The aim here is to find at which biaxial strain in the (10-10) plane the density of WMoN2 (P-6m2) comes to 12.34 g/cm³, within 0.02 g/cm³. I answer this with PBEsol calculations in VASP 6.6.1. Calculations can be carried out only at the following settings: 0, +0.8, +1.6 and +2.4 %.

The initial calculation at 0 % resulted in 12.74 g/cm³. It is known that stretching a crystal usually lowers its density. As my value so far was too high, I moved to +0.8 %, where the calculation gave 12.61 g/cm³.

The last two runs, joined by a straight line, point to about +2.46 %. At +2.4 %, the closest available setting, I obtained 12.34 g/cm³. This is close enough to 12.34 g/cm³ to fall within the tolerance, so no further runs were needed.